**Target density in crystals with the wurtzite structure**

Which of 11 crystals with the wurtzite structure has a density of 5.46 g/cm³, within 0.10 g/cm³? The density is calculated with PBE+D4 in VASP 6.6.1, one candidate at a time. The table lists the mean atomic mass of each candidate, which is already known:

```
candidate,mean atomic mass (u)
AlN,20
CdSe,96
SiC,20
InSb,118
AlSb,74
GaSb,96
CdTe,120
InAs,95
ZnSe,72
BiSb,165
ZnO,41
```

Earlier work on crystals with the wurtzite structure links mean atomic mass to density. A higher mean atomic mass mostly comes with a higher density. The choice of candidates follows this.

For the first candidate, ZnSe, the density is 5.27 g/cm³.

Too low. Next comes AlSb, whose mean atomic mass is higher at 74 u. Its result is 4.24 g/cm³.

AlSb does not follow the rule of thumb. Its result lies further from the target. The mean atomic mass is clearly not the only factor, and the search goes on. Since the result is too low, the next choice is CdTe, with a higher mean atomic mass of 120 u. The calculation gives 5.76 g/cm³.

A linear estimate from the last two results points to a mean atomic mass of about 111 u. The closest candidate left is InSb, with 118 u. Its result is 5.62 g/cm³.

Too high. Next comes CdSe, whose mean atomic mass is lower at 96 u. Its result is 5.54 g/cm³.

Its result lies within the tolerance of the target value, 5.46 g/cm³. This crystal is the one sought.